The aim was a density of 10.05 g/cm³ for HfTiN (Cmmm), within 0.03 g/cm³, by varying the biaxial strain in the (100) plane. Calculations used PBEsol in VASP. Only -3, -2, -1 and 0 % are available as settings for the runs.

The first run, at -3 %, gives 10.29 g/cm³. The current result is too high. Because stretching a crystal usually lowers its density, the search moved to -2 %, which gave 10.13 g/cm³. The step was in the right direction but too short. A run at -1 % gives 9.99 g/cm³. No available setting reaches 10.05 g/cm³ within the tolerance. The two neighbouring settings -2 % and -1 % give results on either side of it. Of these, -1 % is closer, with 9.99 g/cm³. Linear interpolation places the target at about -1.4 %.